To find the biaxial strain in the (001) plane for which the volume per atom of SiO2 (I-42d) is 15.96 Å³ (within 0.03 Å³), I ran a series of Tersoff calculations in LAMMPS 22 Jul 2025. Only -2, -1, 0, +1 and +2 % can be used as settings.

I started at +1 %, which gives 16.10 Å³.

I found the value to be too high. As stretching a crystal usually gives it more volume, the next setting to try was 0 %, and it gave 15.94 Å³. The value is within the tolerance, so the search was complete after two runs.